Objective: the biaxial strain in the (0001) plane at which AlB2PN2 (P3m1) has a mean nearest-neighbour distance of 1.6787 Å, to within 0.0005 Å. Method: BLYP as implemented in SIESTA 5.4.2. Calculations are available only at the following settings: -3, -2, -1 and 0 %.

At 0 %, the initial calculation yields 1.6818 Å.
The result so far is too high. Given that stretching a crystal usually moves its atoms apart, -2 % is chosen next and yields 1.6750 Å.
The linear estimate is -0.9 %. The nearest setting, -1 %, is calculated next and gives 1.6784 Å.
This lies within the tolerance, and the search ends.

All runs described above are listed below in the order performed.

| strain (%) | mean nearest-neighbour distance (Å) |
|---|---|
| 0 | 1.6818 |
| -2 | 1.6750 |
| -1 | 1.6784 |